The search looks among 12 crystals that contain calcium for one with a bulk modulus of 98.48 GPa, to within 3.00 GPa. Candidates are calculated one after the other with MACE-MPA-0 in MACE 0.3.16.

The following values of formation energy come from earlier calculations on the candidates.

```
candidate    structure  formation energy (eV/atom)
BaSrCa2Sb2O       I4mm                       -1.69
BaCaZr2O6         Pmm2                       -3.34
SrCaMg2O8          P-1                       -1.93
Ca3ZnO4           Cmmm                       -2.64
CaTiTeO2        P4/mmm                       -1.96
Ca2GaAuO4       P4/mmm                       -1.83
CaZnCu4          P-6m2                       -0.15
Ba4CaSn5O15     P4/mmm                       -2.31
BaCaGa8           Cmmm                       -0.41
Ca4ZrHf3S12         Pm                       -1.75
SrCaCd2        Heusler                       -0.34
CaSnO3             R-3                       -2.42
```

For crystals that contain calcium, earlier results suggest that the bulk modulus is mostly lower where the formation energy is higher. The choice of candidates follows this trend.

The search starts with SrCaMg2O8, whose bulk modulus comes out as 107.86 GPa.

That is too high, so a crystal with a higher formation energy comes next: BaSrCa2Sb2O, whose formation energy is -1.69 eV/atom. It gives 42.90 GPa.

To bring the value up, a crystal with a lower formation energy is chosen: Ca2GaAuO4, at -1.83 eV/atom. It gives 97.75 GPa.

Since the value is within the tolerance, this crystal is the answer, and no further crystals need to be checked.